Among 11 crystals with the zinc-blende structure, we look for one with an effective electron mass of 0.287 mₑ, within 0.009 mₑ. The effective electron mass is calculated for one candidate at a time with rSCAN in GPAW.

Here is the minimum direct gap for each candidate, as found in earlier calculations.

| candidate | minimum direct gap (eV) |
|---|---|
| BAs | 3.4 |
| AlP | 3.9 |
| GaAs | 0.9 |
| ZnS | 2.7 |
| InP | 1.0 |
| ZnSe | 1.9 |
| ZnTe | 1.8 |
| CdTe | 1.1 |
| CuI | 1.6 |
| GaP | 2.3 |
| CdSe | 1.0 |

Earlier results for crystals with the zinc-blende structure show that those with a larger minimum direct gap mostly have a larger effective electron mass as well. This trend guides the choice among the candidates.

Starting with GaAs, we find an effective electron mass of 0.049 mₑ.

The last result lies below the target, which calls for a larger minimum direct gap. The candidate BAs, at 3.4 eV, yields 0.286 mₑ.

This is close enough to the target of 0.287 mₑ, so this crystal is the one the search was looking for, found after two runs.